We determine the biaxial strain in the (111) plane at which V6AlSb (Pm-3) attains a volume per atom of 14.44 Å³ to within 0.03 Å³, using PET-OMat-S in UPET. No setting other than -3, -1.5, 0, +1.5 and +3 % can be sampled.

At 0 %, the initial calculation yields 14.55 Å³. The value obtained so far is too high. It is known that stretching a crystal usually gives it more volume, so the search moves to −1.5 % and obtains 14.43 Å³. The result is close enough to the target of 14.44 Å³, so no further runs are needed.